The task is to find which of 12 crystals that contain silicon has a formation energy of −0.3974 eV/atom, within 0.0300 eV/atom. The formation energy is calculated for one candidate at a time, with WC in Quantum ESPRESSO.

Earlier calculations supply the volume per atom. The table gives it for every candidate.

```
candidate    structure  volume per atom (Å³)
ZnSiN2            P3m1                  10.5
SiGe       zinc blende                  21.2
ZrWSi             P3m1                  17.9
Si3Sn             P3m1                  23.3
SiGe         NiAs type                  17.8
WSi2            P6/mmm                  13.9
WMoSi3Ge          Amm2                  13.8
CoSi             P2_13                  10.6
LaSi2           P4_132                  21.7
YAl2Si2          P-3m1                  19.8
CoSi2         fluorite                  12.6
RuSi2         fluorite                  15.0
```

Earlier results cover crystals that contain silicon. In them, a higher formation energy usually accompanies a larger volume per atom. That trend guides which candidate comes next.

First candidate: RuSi2. The calculation gives −0.2845 eV/atom.

The result is above the target. So a crystal with a smaller volume per atom comes next: WMoSi3Ge, at 13.8 Å³. It yields −0.3741 eV/atom.

This is the crystal sought. The search is complete.